Among 9 crystals that contain strontium, a crystal with a formation energy of -2.568 eV/atom, within 0.070 eV/atom, was sought by calculating the formation energy of one candidate after another with MACE-MPA-0 in MACE. Values of the mean nearest-neighbour distance from earlier calculations are available for all candidates and are given in the table.

| candidate | mean nearest-neighbour distance (Å) |
|---|---|
| Sr2Zr2Se5O (Amm2) | 2.62 |
| SrNbO3 (Imma) | 2.16 |
| BaSrZrPbO6 (Pmmm) | 2.29 |
| BaSrZrPbO6 (F-43m) | 2.29 |
| Sr2TiRuS6 (I4/m) | 2.53 |
| BaSrV2S6 (P-6m2) | 2.56 |
| SrPt3O6 (Cmmm) | 2.07 |
| Rb5Sr2As3 (I4/mmm) | 3.47 |
| BaSrZrHfO6 (P4/mmm) | 2.26 |

In earlier results for crystals that contain strontium, the mean nearest-neighbour distance and the formation energy mostly rise together, and this relation guided which candidate came next.

1. The search begins with BaSrZrHfO6, which gives -3.444 eV/atom.
2. Since the value falls short of the target, the next candidate is Sr2Zr2Se5O, whose mean nearest-neighbour distance is larger at 2.62 Å. Its result is -1.757 eV/atom.
3. From the last two results, a linear estimate points to a mean nearest-neighbour distance of about 2.45 Å. Among the crystals not yet calculated, Sr2TiRuS6 lies nearest, at 2.53 Å, and gives -1.168 eV/atom.
4. The result for Sr2TiRuS6 moved away from the target, contrary to the rule of thumb, which shows that the mean nearest-neighbour distance is not the only factor. As the value is above the target, BaSrZrPbO6 (Pmmm) is chosen next for its smaller mean nearest-neighbour distance of 2.29 Å, and it gives -2.584 eV/atom.

Its result meets the target of -2.568 eV/atom within the tolerance, which identifies it as the crystal sought.